Goal: the strain along [010] under uniaxial stress at which the uniaxial stress of SiGe5N8 (Pm) reaches -3.176 GPa, within 0.300 GPa. Calculations with MACE-MPA-0 in MACE answer this. Calculations can be run at -1, -0.5, +0.5 and +1 % and at no other settings.

The first result, at -0.5 %, is -1.603 GPa. The value so far is too high. Since more stretching needs more tensile stress, the next run used -1 %, which gave -3.230 GPa. This is within tolerance of the target, so the search ends. Between the runs, linear interpolation places exactly -3.176 GPa at about -0.983 %.